Which of the crystals that contain gallium has the density we need

The question for this entry: which of 13 crystals that contain gallium has a density of 7.790 g/cm³, within 0.400 g/cm³? We calculate the density with LDA in the unnamed code, one candidate at a time. Below is the mean atomic mass of each candidate, known before the search starts.

```json
[
  {"candidate": "GaP", "structure": "zinc blende", "mean atomic mass (u)": 50.3},
  {"candidate": "ScGa7N8", "structure": "Fmm2", "mean atomic mass (u)": 40.3},
  {"candidate": "GaSe", "structure": "P6_3/mmc", "mean atomic mass (u)": 74.3},
  {"candidate": "GaIn15O24", "structure": "R-3", "mean atomic mass (u)": 54.4},
  {"candidate": "GaAs", "structure": "rock salt", "mean atomic mass (u)": 72.3},
  {"candidate": "GaAlN2", "structure": "P-4m2", "mean atomic mass (u)": 31.2},
  {"candidate": "GaInAs2", "structure": "R3m", "mean atomic mass (u)": 83.6},
  {"candidate": "GaPt", "structure": "P2_13", "mean atomic mass (u)": 132.4},
  {"candidate": "ScGa7N8", "structure": "Cm", "mean atomic mass (u)": 40.3},
  {"candidate": "Ga2O3", "structure": "C2/m", "mean atomic mass (u)": 37.5},
  {"candidate": "GaSb3", "structure": "I4/mmm", "mean atomic mass (u)": 108.8},
  {"candidate": "Ga2Cu", "structure": "P4/mmm", "mean atomic mass (u)": 67.7},
  {"candidate": "GaPt3", "structure": "Cu3Au type", "mean atomic mass (u)": 163.7}
]
```

Among crystals that contain gallium, a higher mean atomic mass mostly goes with a higher density, according to earlier results. This tells us where to look first.

First up is ScGa7N8 (Cm), with a result of 5.877 g/cm³. To bring the value up we choose a higher mean atomic mass: GaIn15O24 has 54.4 u and gives 7.212 g/cm³. Fitting a straight line to the last two results gives an estimated mean atomic mass of 60.5 u. Ga2Cu, at 67.7 u, is the best match left. It yields 7.738 g/cm³. This is within the tolerance, so the search ends with this crystal after three runs.